Which of 9 films with (100) faces that contain germanium has a work function of 4.59 eV, within 0.02 eV? The work function is calculated for one candidate at a time with PBEsol in the unnamed code. The table below lists the mean nearest-neighbour distance for each candidate, taken from earlier calculations.

```
candidate          crystal structure                     film  mean nearest-neighbour distance (Å)
NiPdGe2(100)                  Pmn2_1                    3.5 Å                                 2.44
BaMgZnGe2(100)                     –   9 Å, Zn at the surface                                 2.76
NiPtGe(100)                     Pmmn                    7.0 Å                                 2.36
GeSn(100)                       C2/m                   10.7 Å                                 2.71
Pt2SiGe(100)                  Pmn2_1                    9.1 Å                                 2.41
W3Si5Ge(100)                    Fmm2                    4.6 Å                                 2.54
Hf5Ge3Sn2Te5(100)                  –  10 Å, Sn at the surface                                 2.84
Ni2SiGe(100)                    P2_1                    4.6 Å                                 2.33
HfGe2(100)                         –   8 Å, Ge at the surface                                 2.62
```

Within films with (100) faces that contain germanium, earlier work shows that a smaller work function is mostly found together with a larger mean nearest-neighbour distance, and candidates are chosen accordingly.

Starting with GeSn(100), one obtains 4.32 eV. With the result below the target, HfGe2(100) follows, having a mean nearest-neighbour distance of 2.62 Å, which is smaller. Its result is 4.58 eV. The result falls within the tolerance of the target, so this is the crystal being sought.